Using PET-MAD-S 1.6 in UPET 0.3.1, we calculate the substitution energy of 9 indium-doped crystals that contain carbon one at a time until one reaches 3.004 eV, within 0.100 eV.

Previous calculations supply the distance to the site's neighbours for all candidates, which the table shows.

```
candidate   crystal structure                      defect  mean distance to neighbours (Å)
Si2GeC                   Pmm2  In-doped, cell of 32 atoms                            2.262
SiSnC                    P3m1  In-doped, cell of 24 atoms                            2.268
VSiC2                    P3m1  In-doped, cell of 32 atoms                            2.142
Si4Ge3C                 P-43m  In-doped, cell of 32 atoms                            2.295
Si3Ge3SnC                Pmm2  In-doped, cell of 32 atoms                            2.600
TiSiC2                 P6_3mc  In-doped, cell of 32 atoms                            2.176
Si3Ge2SnC2               P3m1  In-doped, cell of 32 atoms                            2.242
Ti3AlC                  Pm-3m  In-doped, cell of 35 atoms                            3.007
SiGe2C                  P-4m2  In-doped, cell of 32 atoms                            2.516
```

Among indium-doped crystals that contain carbon, a larger distance to the site's neighbours mostly goes with a lower substitution energy, according to earlier results. This guides our next pick. We start with In-doped Si3Ge3SnC, whose substitution energy comes out at −0.053 eV. Since the value lies below the target, we move to a smaller distance to the site's neighbours and take In-doped TiSiC2, at 2.176 Å. It yields 2.974 eV. The result lies within the tolerance of the target, which makes this the crystal we seek.